AlP (zinc blende): band gap against pressure

Target: a band gap of 1.470 eV for AlP (zinc blende), within 0.006 eV. The pressure is varied in PBE+D3(BJ) runs with CP2K. Settings are limited to 0, 1.5, 3 and 6 GPa.

At 0 GPa, the first run gives 1.601 eV.

Because the first run already sits at the end of the available range and its result is too high, the search continues on the one remaining side with 3 GPa, which yields 1.535 eV.

A straight line through the two latest runs hits the target at about 6.0 GPa. At 6 GPa, the nearest available setting, the result is 1.473 eV.

That is close enough to the target of 1.470 eV, and the search stops after three runs.

For reference, here are all runs described above, in the order they were made:

```
pressure (GPa)	band gap (eV)
0	1.601
3	1.535
6	1.473
```